Question: at what biaxial strain in the (0001) plane is the density of ZrHfC2 (R-3m) equal to 9.92 g/cm³, within 0.01 g/cm³? Method: PBEsol calculations with VASP 6.6.1. The choice is limited to -1.5, -1, -0.5 and 0 %, the only settings at which runs can be made.

At -0.5 %, the first result is 9.85 g/cm³.

The value is too low. Since stretching a crystal usually lowers its density, the next setting to try is -1 %, which gives 9.92 g/cm³. This meets the target within the tolerance, and the search ends.